Locating a prescribed density among crystals that contain sulfur

Task: among 10 crystals that contain sulfur, find one with a density of 5.6 g/cm³ (tolerance 0.1 g/cm³). Method: r2SCAN, in the unnamed plane-wave code, one candidate per run. Each candidate, with its mean atomic mass, which is already known:

```json
[
  {"candidate": "Pb6Te3SeS2", "structure": "Pmmm", "mean atomic mass (u)": 147.4},
  {"candidate": "Ga4Te2Se3S", "structure": "Cm", "mean atomic mass (u)": 80.3},
  {"candidate": "GeSnSeS", "structure": "R3m", "mean atomic mass (u)": 75.6},
  {"candidate": "Pb4Se5S3", "structure": "Cm", "mean atomic mass (u)": 110.0},
  {"candidate": "Cd5Se2S3", "structure": "Cm", "mean atomic mass (u)": 81.6},
  {"candidate": "MgHgS2", "structure": "R3m", "mean atomic mass (u)": 72.3},
  {"candidate": "BaTiS4", "structure": "C2/c", "mean atomic mass (u)": 52.2},
  {"candidate": "AlAgSeS", "structure": "I2_12_12_1", "mean atomic mass (u)": 61.5},
  {"candidate": "MgS", "structure": "rock salt", "mean atomic mass (u)": 28.2},
  {"candidate": "Ga2CuAgTe2SeS", "structure": "P1", "mean atomic mass (u)": 84.6}
]
```

Earlier results for crystals that contain sulfur show that those with a higher mean atomic mass mostly have a higher density. This guides the choice among the candidates.

1. Starting with Cd5Se2S3, the density comes out as 5.1 g/cm³.
2. The result falls short of the target. Next: Ga2CuAgTe2SeS, whose mean atomic mass is higher (84.6 u). Result: 5.6 g/cm³.

This crystal is the one sought, and the search ends.